The question is which of 9 crystals of three elements has a Young's modulus of 324.55 GPa, within 10.00 GPa. We calculate the Young's modulus one candidate at a time with PET-OMat-S in UPET. For each candidate, the mean nearest-neighbour distance from earlier calculations is listed below.

| candidate | mean nearest-neighbour distance (Å) |
|---|---|
| CoRuMo4 (R-3m) | 2.4899 |
| MnPdSi (P-62m) | 2.4230 |
| ZrCo2Si2 (I4/mmm) | 2.3735 |
| CrRuB8 (P2/m) | 1.8158 |
| Ni3Cu3Ir2 (P2/c) | 2.5160 |
| Zr5HfN6 (C2/m) | 2.2687 |
| CaMg2Sb2 (P-3m1) | 2.9524 |
| MnFe3B4 (Pm) | 1.9700 |
| NiPtSi (half-Heusler) | 2.4305 |

The choice is guided by earlier results for crystals of three elements, where a larger mean nearest-neighbour distance usually came with a lower Young's modulus. For the first candidate, Ni3Cu3Ir2, the Young's modulus is 236.01 GPa. Below target, so on to Zr5HfN6, where the mean nearest-neighbour distance is smaller (2.2687 Å). It gives 329.10 GPa. That matches the target of 324.55 GPa, and the search ends with this crystal.